The question here is which biaxial strain in the (0001) plane gives SiC (wurtzite) a density of 3.177 g/cm³, within 0.006 g/cm³, and we settled it with PBE calculations in SIESTA 5.4.2. The available runs are restricted to -0.75, 0, +0.75 and +1.5 %, and intermediate settings were not computed.

A first calculation at 0 % yields 3.134 g/cm³.

The value so far is too low, and since stretching a crystal usually lowers its density, the next run moved to -0.75 %, which gave 3.177 g/cm³. This lies within the tolerance around the target of 3.177 g/cm³, so the search ends after two runs.